The density of states near the Fermi level of TaVSe5 (I4mm) is to be brought to 0.602 states/eV per atom, within 0.002 states/eV per atom, by choosing the pressure. PBEsol calculations in SIESTA 5.4.2 are used. The possible settings are 0, 1.5, 3, 4.5 and 6 GPa. Values between them were not calculated.

The first run is made at 6 GPa. The result is 0.564 states/eV per atom. A result that is too low at an extreme setting leaves settings on one side only. The search therefore continued with 3 GPa. This run gave 0.608 states/eV per atom. The results at 3 GPa and 6 GPa lie on either side of the target. So 4.5 GPa is tried next. It gives 0.597 states/eV per atom. Between the neighbouring settings 3 GPa and 4.5 GPa, the result crosses the target of 0.602 states/eV per atom. Both results remain outside the tolerance. Of the two, 4.5 GPa comes closest, with 0.597 states/eV per atom. By a straight line, the target would be reached at about 3.8 GPa.

Each run described above is listed below. The rows follow the order of the runs.

\begin{tabular}{lr}
\hline
pressure (GPa) & DOS within 0.2 eV of the Fermi level (states/eV per atom) \\
\hline
6 & 0.564 \\
3 & 0.608 \\
4.5 & 0.597 \\
\hline
\end{tabular}